### Mean nearest-neighbour distance of Ge (P6_3/mmc) as a function of strain along [11-20] under uniaxial stress

At which strain along [11-20] under uniaxial stress does the mean nearest-neighbour distance of Ge (P6_3/mmc) reach 2.485 Å, within 0.001 Å? PBE calculations in CP2K answer this. Calculations are available only at -2.25, -1.5, -0.75 and 0 %.

The first run, at -0.75 %, gives 2.492 Å. The value so far is too high. Since stretching a crystal usually moves its atoms apart, the next run uses -2.25 %, which gives 2.478 Å. A straight line through the last two runs reaches the target at about -1.50 %. The nearest available setting, -1.5 %, gives 2.485 Å. The setting -1.5 % meets the target, giving 2.485 Å.